## Screening crystals of space group P-3m1 by maximum zone-centre phonon frequency without LO shift

Which of 13 crystals of space group P-3m1 has a maximum zone-centre phonon frequency without LO shift of 276.13 cm⁻¹, within 20.00 cm⁻¹? We calculate the maximum zone-centre phonon frequency without LO shift for one candidate at a time with MACE-MPA-0 in MACE.

The table below gives the mean nearest-neighbour distance for each candidate, as obtained in earlier calculations.

| candidate | mean nearest-neighbour distance (Å) |
|---|---|
| TiMnSb2 | 2.7393 |
| CrW2MoN4 | 2.1378 |
| AlPd2Si2 | 2.4563 |
| Fe5Ni | 2.5399 |
| HfTa2CN2 | 2.2034 |
| NaAu3O2 | 2.3124 |
| TiCdAg2O4 | 2.0773 |
| La3Sb2S | 3.1362 |
| Mn6Fe3Si2Ge | 2.4262 |
| Cu3AuSn4 | 2.6522 |
| VCo2Si6 | 2.3173 |
| Zr3HfW2N6 | 2.2439 |
| LuIn2BiO6 | 2.1745 |

Among crystals of space group P-3m1, a larger mean nearest-neighbour distance has mostly gone together with a lower maximum zone-centre phonon frequency without LO shift in earlier results. This helps us decide which candidate to try. For the first candidate, Zr3HfW2N6, the calculation gives 429.23 cm⁻¹. To bring the result down, we choose Fe5Ni, whose mean nearest-neighbour distance is larger at 2.5399 Å. The calculation gives 204.77 cm⁻¹. A linear estimate from the last two results places the target near a mean nearest-neighbour distance of 2.4458 Å. The closest remaining candidate is AlPd2Si2, at 2.4563 Å, which gives 270.09 cm⁻¹. Its value matches the target of 276.13 cm⁻¹ within the tolerance, so this is the crystal the search was meant to find.